Calculations with PBEsol in Quantum ESPRESSO determine the thickness of a film with (110) faces that brings the mean nearest-neighbour distance of Al2AsP (Pmn2_1) to 2.3629 Å within 0.0020 Å. Of all settings, only 3.4, 6.8, 10.2 and 13.6 Å can be used for runs.

Run 1 at 10.2 Å: 2.3551 Å. The result is too low, but a single run does not give the direction. At 6.8 Å: 2.3386 Å. That step moved away from the target. At 13.6 Å, on the other side, the result is 2.3632 Å. That matches 2.3629 Å within tolerance, and the search stops here, after three runs.